Among 9 crystals that contain vanadium, we look for one whose formation energy is -0.6173 eV/atom, allowing 0.1000 eV/atom. Each candidate's formation energy is calculated in turn using WC in SIESTA. Each candidate has already had its mean nearest-neighbour distance calculated, and these earlier results are summarised below.

```
candidate         mean nearest-neighbour distance (Å)
Ta3VS10 (Amm2)                                 2.2356
VW3O8 (C2/m)                                   1.9542
YVO4 (I4_1/amd)                                1.8093
Ta3VSe10 (Amm2)                                2.3623
ScVO4 (I4_1/amd)                               1.7761
Ta3VO10 (Amm2)                                 1.8209
VPt (CsCl type)                                2.6795
Zr2Nb2VN5 (R3m)                                2.1892
V2AlC (R-3m)                                   2.1966
```

For crystals that contain vanadium, earlier results indicate that the mean nearest-neighbour distance and the formation energy mostly rise together, with a larger mean nearest-neighbour distance going with a higher formation energy. We let this guide the search.

The search starts with Zr2Nb2VN5, for which the result is -1.6713 eV/atom. The result is too low, so we pick Ta3VSe10, which has a larger mean nearest-neighbour distance of 2.3623 Å. Its calculation gives -0.2617 eV/atom. On a straight line through the last two points, the target corresponds to a mean nearest-neighbour distance of about 2.3186 Å. We therefore take Ta3VS10, whose mean nearest-neighbour distance of 2.2356 Å is the closest left, and obtain -0.6270 eV/atom. We have therefore found the crystal in question and can stop here.